The question addressed here is at which biaxial strain in the (0001) plane the volume per atom of BP (P6_3/mmc) equals 16.953 Å³ to within 0.050 Å³. Calculations with r2SCAN+rVV10 in VASP 6.6.1 are used to answer it. The available runs are restricted to the settings -1.5, -0.75, 0, +0.75 and +1.5 %.

At 0 %, the first run yields 17.517 Å³. It is known that stretching a crystal usually gives it more volume. With the present value too high, the appropriate next setting is -0.75 %, and it gives 17.248 Å³.

A straight line through the last two runs reaches the target at about -1.57 %. The nearest available setting is -1.5 %, which gives 16.984 Å³. This lies within the tolerance, and the search is complete after three runs.

For reference, the complete sequence of runs is tabulated below.

| strain (%) | volume per atom (Å³) |
|---|---|
| 0 | 17.517 |
| -0.75 | 17.248 |
| -1.5 | 16.984 |